The task is to find the biaxial strain in the (001) plane at which the density of Si2GeSnO8 (Pmmm) reaches 5.441 g/cm³, within 0.020 g/cm³. Calculations with rigid-ion Morse in LAMMPS answer it. The search is limited to 0, +1, +2 and +3 %. Runs cannot be made at any other setting.

A first calculation at 0 % gives 5.473 g/cm³.

The value so far is too high. It is known that stretching a crystal usually lowers its density. The next setting is therefore +1 %. It gives 5.393 g/cm³. The target, 5.441 g/cm³, sits between two neighbouring settings. These are 0 % and +1 %. Each result is outside the tolerance. 0 % gives the nearer value, 5.473 g/cm³. Interpolating between them gives roughly +0.4 %.